We search 10 crystals of three elements for a minimum direct gap of 0.917 eV, within 0.100 eV, calculating one candidate at a time with B1WC in VASP. We don't relax the structures in these runs. That step uses HSE06, a different method, and happens first. The mean atomic mass is known for each crystal, and we list it below:

| candidate | mean atomic mass (u) |
|---|---|
| ZrSiS4 (I4_1/amd) | 41.26 |
| Ca2GeO4 (I4/mmm) | 30.97 |
| Ge4Te3Se (Cm) | 94.04 |
| MgSiP2 (I-42d) | 28.58 |
| VAg3Te4 (P-43m) | 110.62 |
| GaAuS2 (I-42d) | 82.70 |
| MgSn2S3 (Immm) | 59.65 |
| ZrSiSe4 (I4_1/amd) | 72.53 |
| CuScO2 (R-3m) | 35.12 |
| GaCuS2 (R-3m) | 49.35 |

Here the mean atomic mass helps us. For crystals of three elements, earlier results show that a higher mean atomic mass mostly means a smaller minimum direct gap, so we pick candidates accordingly.

We begin with MgSn2S3 and get 1.252 eV. Since we're above the target, we try ZrSiSe4, with its higher mean atomic mass of 72.53 u. It gives 1.923 eV. That goes against the rule of thumb: ZrSiSe4 takes us away from the target. Clearly mean atomic mass isn't the whole story, so we continue. Since we're above the target, we try Ge4Te3Se, with its higher mean atomic mass of 94.04 u. It gives 0.882 eV. That is the one we want, so we stop the search after three runs.